The maximum zone-centre phonon frequency without LO shift of crystals of space group Pmn2_1 and the selection of a candidate

The question was which of 14 crystals of space group Pmn2_1 had a maximum zone-centre phonon frequency without LO shift of 191.09 cm⁻¹, within 30.00 cm⁻¹. The maximum zone-centre phonon frequency without LO shift was calculated with PBE in VASP 6.6.1, one candidate at a time. The mean atomic mass of each candidate was already known and is listed in the following table.

```
candidate   mean atomic mass (u)
HgCdSe2                    117.7
In2PCl                      74.0
ZrTiPt2Si2                  97.6
Li3BiO4                     36.7
Ga2PCl                      51.5
Al2PCl                      30.1
NiRuSi2                     54.0
Ti2PdPtSi2                  75.6
Li3PO4                      14.5
Si2Ge3Sn                    65.5
In2AsN                      79.6
GeSnO4                      42.6
InHO2                       37.0
ZnCdTe2                    108.2
```

Among crystals of space group Pmn2_1, a higher mean atomic mass had mostly gone with a lower maximum zone-centre phonon frequency without LO shift in earlier results. The choice of candidates followed this trend. Starting with In2AsN, the calculation gave 452.48 cm⁻¹. The result exceeded the target, and a candidate with a higher mean atomic mass was chosen, ZrTiPt2Si2 at 97.6 u. This gave 406.51 cm⁻¹. Too high a value led to ZnCdTe2, whose mean atomic mass of 108.2 u was higher. The calculation gave 165.94 cm⁻¹. This crystal matched the target, and the search was complete after three runs.